**Searching crystals of space group P-1 for a chosen band gap**

Which of 13 crystals of space group P-1 has a band gap of 5.9 eV, to within 0.2 eV? We calculate the band gap for one candidate at a time, using PBE0@PBE in GPAW. These calculations start from crystal structures that had been relaxed with another method, namely PBE.

We can make use of the mean atomic mass, which is known for every candidate and given in this table.

```json
[
  {"candidate": "Pb5SeS4", "mean atomic mass (u)": 124.32},
  {"candidate": "MgMoH2O5", "mean atomic mass (u)": 22.47},
  {"candidate": "Hf2SiSnO8", "mean atomic mass (u)": 52.65},
  {"candidate": "Pb5TeS4", "mean atomic mass (u)": 129.18},
  {"candidate": "MgZnO2", "mean atomic mass (u)": 30.42},
  {"candidate": "Na4Zn2GeSnO8", "mean atomic mass (u)": 33.88},
  {"candidate": "Na4TeO5", "mean atomic mass (u)": 29.96},
  {"candidate": "RuP4", "mean atomic mass (u)": 44.99},
  {"candidate": "Pb10TeSeS8", "mean atomic mass (u)": 126.75},
  {"candidate": "Y5Al3O12", "mean atomic mass (u)": 35.87},
  {"candidate": "MgWH2O5", "mean atomic mass (u)": 32.24},
  {"candidate": "Na4SnO4", "mean atomic mass (u)": 30.52},
  {"candidate": "Mg2Al2O5", "mean atomic mass (u)": 20.29}
]
```

A helpful pattern from earlier results on crystals of space group P-1 is that a higher mean atomic mass usually comes with a smaller band gap. We follow it when choosing.

1. First, Na4SnO4: the calculation gives 4.4 eV.
2. That is too low, so we pick a crystal with a lower mean atomic mass: Mg2Al2O5, whose mean atomic mass is 20.29 u. It gives 5.8 eV.

That falls within the tolerance, so the search among the crystals is complete.